Among 8 crystals of three elements, we look for an elastic constant C11 of 73 GPa, give or take 10 GPa. The candidates are calculated one after another using vdW-DF2 in VASP. Earlier calculations give the mean nearest-neighbour distance of each candidate, listed below.

<table>
<tr><th>candidate</th><th>mean nearest-neighbour distance (Å)</th></tr>
<tr><td>LiBS2 (I-42d)</td><td>2.09</td></tr>
<tr><td>CSO (R3m)</td><td>1.31</td></tr>
<tr><td>Si7SnC8 (F-43m)</td><td>1.93</td></tr>
<tr><td>Si7GeC8 (F-43m)</td><td>1.92</td></tr>
<tr><td>Si7PbC8 (F-43m)</td><td>1.94</td></tr>
<tr><td>MnNiF6 (R-3)</td><td>1.88</td></tr>
<tr><td>MnCoF6 (R-3)</td><td>1.89</td></tr>
<tr><td>SeCO (R3m)</td><td>1.36</td></tr>
</table>

Earlier results for crystals of three elements show that those with a larger mean nearest-neighbour distance mostly have a higher elastic constant C11. We use this to guide the choice. For Si7GeC8, the first candidate, we obtain 360 GPa. With the result above the target, the next choice is SeCO, which has a smaller mean nearest-neighbour distance of 1.36 Å. Its result is 11 GPa. Since the result is below the target, we pick a crystal with a larger mean nearest-neighbour distance, namely MnNiF6 (1.88 Å). It gives 77 GPa. That matches the target of 73 GPa, so this is the crystal we were looking for, found after three runs.